We have 13 crystals of space group P4mm and want one whose formation energy is −2.355 eV/atom, give or take 0.100 eV/atom. The formation energy is calculated with VASP at the r2SCAN level, one crystal at a time. Earlier calculations provide the following values of the mean nearest-neighbour distance for the candidates.

```
candidate      mean nearest-neighbour distance (Å)
YCd2PC                                      2.3842
In5Ag2Sn                                    3.0709
Cu3Te2                                      2.6213
SrTaNO2                                     2.0884
Ti2SnPbO6                                   1.9694
BaSrPb2O6                                   2.2766
CaZrO3                                      2.0991
AlGaCu2Rh2Ru2                               2.5508
MgZnO2                                      2.1065
Ca2TiSnO6                                   2.0507
Ta2CuRu                                     2.6552
BaHfSb2S2                                   2.7949
Al5Ni3CuRu                                  2.5091
```

A helpful pattern from earlier results on crystals of space group P4mm is that a larger mean nearest-neighbour distance usually comes with a higher formation energy. We follow it when choosing.

First, Ti2SnPbO6: the calculation gives −2.544 eV/atom. Too low. Following the rule of thumb, we move to a larger mean nearest-neighbour distance and try Ca2TiSnO6 (2.0507 Å), which gives −2.894 eV/atom. With Ca2TiSnO6, we have moved away from the target despite the rule of thumb. The mean nearest-neighbour distance alone does not decide the result, and we carry on searching. We are below the target, so we go to MgZnO2, whose mean nearest-neighbour distance is larger at 2.1065 Å. This gives −2.300 eV/atom. That falls within the tolerance, so the search among the crystals is complete.